Here we search for the strain along [100] under uniaxial stress that brings the uniaxial stress of In3Sb2P (Imm2) to −0.970 GPa, to within 0.090 GPa. Each trial is a calculation with revPBE+D3 in SIESTA 5.4.2. Only -1.5, -0.75, +0.75 and +1.5 % are available as settings for the runs, and any answer must be chosen from among them.

The first run is made at +1.5 % and gives a value of 0.888 GPa. Because the current value is too high, we need to push it the other way. Here a basic physical fact helps: more stretching needs more tensile stress. Following it, we choose −0.75 % and obtain −0.478 GPa.

If we draw a straight line through the two most recent results, it meets the target near −1.56 %. We therefore run at −1.5 %, the closest available setting, and get −0.960 GPa. That result is close enough to the target, −0.970 GPa, and the search ends after three runs.